Among 13 crystals of three elements, we seek one whose band gap is 0.452 eV, within 0.100 eV. Calculations with LDA in SIESTA check the candidates one at a time. The structures themselves were not relaxed here. That was done before, with HSE06+D3.

One property is known from the start: the mean atomic mass. The table lists it for every candidate.

```
candidate  structure  mean atomic mass (u)
H3C4S         P2_1/c                 10.39
CdH6C2        P2_1/c                 15.83
FeC5O5          C2/c                 17.81
WMoSe4         P-6m2                 99.28
HgH6C2        P2_1/c                 25.63
H6C8S           P2_1                  8.95
MgH6C2        P2_1/c                  6.04
Zr3HfSe12         Cm                 87.49
MoH3F3           R3m                 22.28
Ga4Se3S           Pm                 68.48
H4C8N            P-1                  8.78
ScSiTe3        P-31m                 91.17
ZnH6C2        P2_1/c                 10.61
```

A rule of thumb guides the next pick. In earlier results for crystals of three elements, those with a higher mean atomic mass mostly have a smaller band gap.

We start with Ga4Se3S. The result is 1.041 eV.

Too high. ScSiTe3 has a higher mean atomic mass, namely 91.17 u, so it comes next. It gives 0.522 eV.

So the search has found its crystal. It took two runs.